What biaxial strain in the (0001) plane brings the density of Na3BrCl2 (P-6m2) to 2.48 g/cm³, within 0.01 g/cm³? This was settled by calculations with PW91, using SIESTA 5.4.2. Runs can only be carried out at the following settings: -3, -1.5, 0, +1.5 and +3 %.

First, a run at +1.5 % was made, giving 2.42 g/cm³. Because the result so far was too low and stretching a crystal usually lowers its density, -1.5 % was chosen next. It gave 2.54 g/cm³. From a straight line through the last two runs, the target is expected at about 0.0 %. The closest available setting is 0 %, and it gave 2.48 g/cm³. This agrees with the target of 2.48 g/cm³ within the tolerance. In total, three runs were made.